At which strain along [010] under uniaxial stress does the band gap of Si2GeN4 (Pm) reach 3.86 eV, within 0.01 eV? Calculations with LDA in VASP 6.6.1 answer this. Calculations are available only at the following settings: -2, -1, 0, +1 and +2 %.

We start at 0 % and obtain 3.74 eV. The value is below the target, but the direction is not yet known, so we try +2 %. This gives 3.52 eV.

A straight line through the last two runs reaches the target at about -1.1 %. The nearest available setting is -1 %, which gives 3.83 eV. The direction was right, the step too small. A run at -2 %, further on, gives 3.86 eV. The result is close enough to the target of 3.86 eV, and the search stops here.